Search among crystals of space group P4mm that contain platinum for a target density

A density of 11.675 g/cm³, within 0.200 g/cm³, is the target of this search among 10 crystals of space group P4mm that contain platinum. For each candidate, the density is obtained from a separate EAM calculation in LAMMPS 22 Jul 2025. Before the search, the mean atomic mass of each candidate is already available, as shown in the following table.

| candidate | mean atomic mass (u) |
|---|---|
| Fe5Co4Ni3Pt2 | 77.23 |
| CoNiCuPt | 94.06 |
| FeCoNiPt | 92.14 |
| Au5Pt3 | 196.26 |
| Fe2Co2Ni3Pt | 75.09 |
| FeNi4Pd2Pt | 87.32 |
| Co2NiCu4Pt | 78.23 |
| Fe7CoNi5Pt | 67.03 |
| Co2Ni2PdPt3 | 115.86 |
| Co2PdPt | 104.84 |

Among crystals of space group P4mm that contain platinum, earlier results show that the density is mostly higher where the mean atomic mass is higher. The candidates are chosen with this in mind.

1. The calculation of Fe5Co4Ni3Pt2 is carried out first and gives 11.162 g/cm³.
2. This result is below the target, so a crystal with a higher mean atomic mass is taken next: FeNi4Pd2Pt, whose mean atomic mass is 87.32 u. It gives 11.751 g/cm³.

The search ends here, since this crystal reaches the target of 11.675 g/cm³ within the tolerance after two runs.